Here the question is which of 9 crystals that contain potassium gives a band gap of 0.7 eV. A deviation of 0.1 eV is allowed. The band gap is calculated candidate by candidate, using PBEsol in FLEUR MaX-R8.1. These calculations used fixed structures. They had been relaxed earlier with r2SCAN. Each candidate comes with a known mean atomic mass. The values are listed here.

| candidate | structure | mean atomic mass (u) |
|---|---|---|
| KPb2 | cubic Laves | 151.2 |
| K2NiF6 | Fm-3m | 27.9 |
| K2AgSbBr6 | Fm-3m | 78.7 |
| KAgCl2 | P-3m1 | 54.5 |
| KSnP | P6_3mc | 62.9 |
| K2Pb3P | R-3m | 121.8 |
| KIn6Ag4 | P-6m2 | 105.4 |
| KBaTiNbO6 | F-43m | 41.3 |
| K2Mg2SbP | P4mm | 46.6 |

Earlier results for crystals that contain potassium show a trend. Those with a higher mean atomic mass mostly have a smaller band gap. This guides the choice. The first calculation is for K2NiF6. It gives a band gap of 1.7 eV. The value is too high. The next crystal, K2AgSbBr6, has a higher mean atomic mass: 78.7 u. It gives 0.7 eV. The value lies within the tolerance. The crystal we wanted has been found.